# Finding the biaxial strain in the (001) plane that gives LaLuAl2O6 (I-42m) a chosen minimum direct gap

PBE calculations in the unnamed plane-wave code are used to find the biaxial strain in the (001) plane at which the minimum direct gap of LaLuAl2O6 (I-42m) equals 3.971 eV to within 0.010 eV. Runs are available at 0, +1, +2 and +3 % and at no other settings.

The first run, at 0 %, gives 3.881 eV. With the starting setting at the edge of what is available and its result below the target, the search can only proceed in one direction. It moves to +2 %, where the calculation returns 4.052 eV.

Drawing a straight line through the last two points puts the target near +1.1 %. We run the closest available setting, +1 %, and obtain 3.969 eV. The result is close enough to the target of 3.971 eV, and no further runs are needed.